Finding a target volume per atom for W3MoN4 (Pmm2) by varying the biaxial strain in the (100) plane

Using PBE in VASP, we calculate the volume per atom of W3MoN4 (Pmm2) at several settings of the biaxial strain in the (100) plane, looking for the one that gives 10.294 Å³ within 0.020 Å³. Runs are available at -0.8, 0, +0.8 and +1.6 % and at no other settings.

Starting at 0 %, the calculation returns 10.346 Å³. The value so far is too high. We know that stretching a crystal usually gives it more volume, so the next setting to try is -0.8 %. It gives 10.237 Å³. This search does not succeed. The neighbouring settings -0.8 % and 0 % give results on either side of the target of 10.294 Å³, but both are outside the tolerance. The closer result belongs to 0 %, at 10.346 Å³. Joining the two results with a straight line, we would expect the target at about -0.38 %.